Choosing from crystals of four elements on the basis of minimum direct gap

This entry seeks a crystal with a minimum direct gap of 2.985 eV, within 0.100 eV, among 10 crystals of four elements. Each candidate is calculated in turn with PBE, using GPAW 26.7.0. For all candidates the mean atomic mass is available in advance:

```
candidate           mean atomic mass (u)
KLaZr2O6 (Imm2)                     45.6
Al2InSbAs2 (I-4m2)                  73.4
Li2HfWO6 (R3)                       47.2
Sr2TaInO6 (P4/mmm)                  56.7
Na2SnTeO6 (R-3)                     38.8
Ga2Tl2Te3Se (Fmm2)                 126.2
ZnCd2Se2S (Imm2)                    80.0
HfTiPb2O6 (I4/m)                    73.7
SrAs2H4O8 (P-1)                     24.6
YScAl2N4 (Pmm2)                     30.5
```

In earlier results for crystals of four elements, those with a higher mean atomic mass have mostly shown a smaller minimum direct gap. The search makes use of this.

Starting with SrAs2H4O8, one obtains 3.911 eV.

The result exceeds the target. The next candidate is therefore KLaZr2O6, whose mean atomic mass is higher at 45.6 u, and it yields 3.704 eV.

A linear estimate from the last two results places the target near a mean atomic mass of 118.5 u. The closest remaining candidate is Ga2Tl2Te3Se, at 126.2 u, which yields 0.520 eV.

The straight line through the two most recent results meets the target at a mean atomic mass of about 63.8 u. Nearest of the rest is Sr2TaInO6, at 56.7 u, with a result of 2.372 eV.

With the result below the target, Li2HfWO6 follows, having a mean atomic mass of 47.2 u, which is lower. Its result is 2.941 eV.

As the value meets the target of 2.985 eV within the tolerance, the search ends with this crystal.